This section concerns the biaxial strain in the (001) plane needed for the mean nearest-neighbour distance of SiGe2Sn3 (Imm2) to reach 2.643 Å, within a tolerance of 0.002 Å. I ran PBE calculations in VASP 6.6.1 at successive settings. Calculations can be carried out only at the following settings: -2, -1, 0, +1 and +2 %.

My first run used 0 % and gave a value of 2.631 Å.

The value obtained so far was too low. Since stretching a crystal usually moves its atoms apart, I chose +2 % as the next setting, which gave 2.652 Å.

The last two runs, joined by a straight line, point to about +1.1 %. At +1 %, the closest available setting, I obtained 2.642 Å.

With 2.642 Å at +1 %, the target of 2.643 Å is met after three runs in total.